The task is to find, among 11 crystals of four elements, a crystal with an electronic permittivity of 4.11, within 0.20. Candidates are calculated one at a time with PBE in VASP 6.6.1.

The minimum direct gap of each candidate is known from earlier calculations and is listed below.

```
candidate   structure  minimum direct gap (eV)
Ba2ScNbO6       Fm-3m                     2.73
MgSc2N2F2       F-43m                     2.20
ZrHf2TiO8        C222                     2.96
LiPbBO4           I-4                     1.65
MgTaNbO6       P4_2nm                     2.49
Al2Ga3AsP4       Imm2                     1.41
SrTi2SnO6        P4mm                     2.25
YMgGaO4          I4mm                     3.24
LaScAl2O6         R32                     3.78
Ca2ZrSnO6      P4/mmm                     2.91
La2MgP2Te       P-6m2                     1.56
```

As a guide, earlier data on crystals of four elements show that the electronic permittivity is mostly lower for those whose minimum direct gap is larger.

The search starts with Ba2ScNbO6, which gives 5.18. With the result too high, the search turns to a larger minimum direct gap. YMgGaO4, with 3.24 eV, gives 4.26. The result agrees with the target of 4.11 within the tolerance. The search ends with this crystal.